For SiGe2SnO8 (Imm2), the goal is a band gap of 2.1 eV within 0.1 eV, and the share of Ge replaced by Hf that gives it is sought through PBE calculations in CP2K. Before these calculations, all structures were relaxed with PBEsol. The available settings were limited to 0, 25, 50, 75 and 100 %.

At 0 %, the first run yields 1.6 eV. A value below the target came from the very first run, which used an extreme setting. Only the settings on the opposite side are left, and 50 % is tried next, giving 1.9 eV.

The last two runs, joined by a straight line, point to about 83 %. The run is made at 75 %, the nearest available setting, with a result of 2.1 eV. That result lies close enough to 2.1 eV, so no further run is needed.